I look among 13 crystals that contain molybdenum for one with a shear modulus of 97.3 GPa within 4.0 GPa, calculating each candidate in turn with PET-MAD-S 1.6 in UPET. From earlier calculations, I already have the formation energy for every candidate:

| candidate | formation energy (eV/atom) |
|---|---|
| MoGeC2 (R3m) | 0.534 |
| WMoC (I-4m2) | −0.015 |
| IrMo7 (Pm-3) | 0.001 |
| NbMoN2 (Pnnm) | −0.866 |
| Ti2MoN3 (P-3m1) | −1.411 |
| Cu5Mo (P6_322) | 0.285 |
| WMoC (Pca2_1) | −0.102 |
| Ti2Mo2CN (Imm2) | −0.738 |
| HfNb2MoC4 (C2/m) | −0.624 |
| Mo4C3 (Cmmm) | −0.044 |
| Ti4MoC5 (R-3m) | −0.857 |
| Ti2RuMo (P4/mmm) | −0.470 |
| VW2MoSi8 (P2/m) | −0.379 |

Earlier results for crystals that contain molybdenum show that those with a higher formation energy mostly have a lower shear modulus. I used this to choose among the candidates. For MoGeC2, the first candidate, I get 86.3 GPa. The result is too low. I move to a lower formation energy and try Cu5Mo (0.285 eV/atom), which gives 51.4 GPa. Contrary to the rule of thumb, Cu5Mo took the value further from the target. The formation energy clearly does not decide everything, and I go on. To bring the value up, I pick VW2MoSi8, with a lower formation energy (−0.379 eV/atom), and get 168.3 GPa. A linear estimate gives a formation energy of about 0.024 eV/atom. The nearest remaining candidate is IrMo7 with 0.001 eV/atom, and its result is 98.8 GPa. This is the crystal I was looking for.